Finding the biaxial strain in the (11-20) plane that gives Zr2WMo3N6 (P3m1) the in-plane stress we want

I searched for the biaxial strain in the (11-20) plane at which the in-plane stress of Zr2WMo3N6 (P3m1) is 13.04 GPa, give or take 1.00 GPa, using r2SCAN in VASP 6.6.1. Only -2, -1, +1 and +2 % are available as settings for these runs.

The first run, at +1 %, gave 6.51 GPa.

With the current value too low, and given that more stretching needs more tensile stress, the sensible next step was +2 %. It produced 12.73 GPa.

That was close enough, so the search ended after two runs.